Target: a band gap of 0.774 eV for Hg2IO (C2/c), within 0.006 eV. The strain along [100] under uniaxial stress is varied in PBE+D3(BJ) runs with Quantum ESPRESSO 7.5. Runs are possible only at -0.8, 0, +0.8 and +1.6 %.

First run at −0.8 %: 0.896 eV.

Because the first run already sits at the end of the available range and its result is too high, the search continues on the one remaining side with +0.8 %, which yields 0.815 eV.

A straight line through the two latest runs hits the target at about +1.61 %. At +1.6 %, the nearest available setting, the result is 0.770 eV.

The target, 0.774 eV, is reached within tolerance, so the search ends here after three runs.